Using GPAW 26.7.0 at the PBE+D3(BJ) level, I search 11 point defects in crystals that contain tellurium for a change in volume per atom of -1.975 %, with a tolerance of 0.100 %, calculating one candidate at a time.

I start from the distance to the site's neighbours values of the candidates, known from earlier calculations and collected in the following table.

```
candidate,crystal structure,defect,mean distance to neighbours (Å)
In4TeSe2S,P3m1,25% P,2.4975
GaTe,P-6m2,"Pb-doped, cell of 32 atoms",2.8996
W2TeS3,P3m1,"As-doped, cell of 24 atoms",2.5501
Zr2AlAsTe2,P-4m2,25% Ge,2.7794
In2BiSbTe6,Cm,"Pb-doped, cell of 30 atoms",3.1397
MoTe2,P2_1/m,25% In,3.0083
Mo4Te3Se2S3,P3m1,"Re-doped, cell of 36 atoms",2.6053
PdPtTe2S2,Pm,"Br-doped, cell of 24 atoms",2.6067
Bi2TeSe,P3m1,5.56% Sn,3.1477
ZrHfTeSe3,Pm,"In-doped, cell of 24 atoms",2.8045
Sn4Te3S5,Cm,12.5% Al,2.5431
```

I guide the selection by a trend seen in earlier results for point defects in crystals that contain tellurium: a larger distance to the site's neighbours mostly comes with a larger change in volume per atom.

I begin with Pb-doped GaTe and find a change in volume per atom of 2.008 %.

With the result above the target, I move to Sn4Te3S5 with 12.5% Al, whose distance to the site's neighbours of 2.5431 Å is smaller. The calculation gives -2.004 %.

The value agrees with -1.975 % within the tolerance, so this crystal is the answer to the search.